**Strain normal to the plane of In3AsP2 (Pmm2) as a function of biaxial strain in the (001) plane**

To locate the biaxial strain in the (001) plane that brings the strain normal to the plane of In3AsP2 (Pmm2) to -1.070 % (tolerance 0.200 %), we carried out a series of PET-OMat-S+D3(BJ) calculations with UPET. Calculations are available only at the following settings: -2, -1, +1 and +2 %.

The search started at -1 % with a result of 1.138 %. Because a crystal that is stretched in a plane usually gets thinner across it, a value that is too high indicates on which side the target lies. The next run was therefore made at +1 % and yielded -1.169 %. The tolerance is thus satisfied, and the search terminates after two runs. The exact target of -1.070 % corresponds, by interpolation between the runs, to about +0.91 %.